Find the biaxial strain in the (0001) plane for which the volume per atom of EuSnN2 (P3m1) is 18.52 Å³, to within 0.02 Å³. The volume per atom comes from PBE calculations in VASP 6.6.1. The available settings are -0.8, 0, +0.8 and +1.6 %. There are no runs at any other setting.

The first calculation, at 0 %, yields 18.37 Å³.

We know that stretching a crystal usually gives it more volume. With the current value too low, that points to +1.6 %, and the run there gives 18.59 Å³.

A straight line through the last two runs reaches the target at about +1.09 %. The nearest available setting is +0.8 %, which gives 18.48 Å³.

So the target of 18.52 Å³ is bracketed by the neighbours +0.8 % and +1.6 %, yet both fall outside the tolerance. That ends the search with no setting found. +0.8 % is closest, giving 18.48 Å³. On a straight line between the two, the target would sit at about +1.09 %.